### Matching a required formation energy within crystals of four elements

The formation energy of 10 crystals of four elements is calculated one candidate at a time, with PBEsol in the unnamed plane-wave code, until one reaches -1.4603 eV/atom within 0.0900 eV/atom.

Earlier calculations provide the volume per atom listed below for each candidate.

| candidate | structure | volume per atom (Å³) |
|---|---|---|
| Sc4InBP6 | P3m1 | 21.6 |
| AlInCO | P3m1 | 14.1 |
| Na2TaNbO6 | P4/mmm | 12.3 |
| Mg2Cd2SeS3 | Cm | 24.5 |
| CaZn5Cd2O8 | P3m1 | 13.4 |
| Ca2ZrHfO6 | P4/mmm | 13.6 |
| MgPb5Te3Se3 | P3m1 | 38.1 |
| Tl2CuAuO2 | C2/m | 21.3 |
| Hf4In2BO | P-3m1 | 17.5 |
| HfTa3CN3 | Amm2 | 10.9 |

Among crystals of four elements, those with a larger volume per atom have mostly had a higher formation energy in earlier results, and the search uses this.

1. First candidate: Tl2CuAuO2. Its formation energy comes out as -0.3484 eV/atom.
2. Too high. Next is a crystal with a smaller volume per atom: Na2TaNbO6, at 12.3 Å³. It gives -2.6089 eV/atom.
3. Following a linear estimate, the target should lie at a volume per atom of about 16.9 Å³. No remaining crystal is closer to this than Hf4In2BO, at 17.5 Å³. Its result is -0.8659 eV/atom.
4. The last two results, joined by a straight line, suggest a volume per atom of about 15.7 Å³. The nearest candidate still available is AlInCO at 14.1 Å³. It gives -0.4247 eV/atom.
5. The result for AlInCO moved away from the target, against the rule of thumb, so volume per atom is not all that counts. With the last result too high, CaZn5Cd2O8 follows (volume per atom 13.4 Å³, which is smaller), and it gives -1.4747 eV/atom.

This is within the tolerance, and the search stops at this crystal after five runs.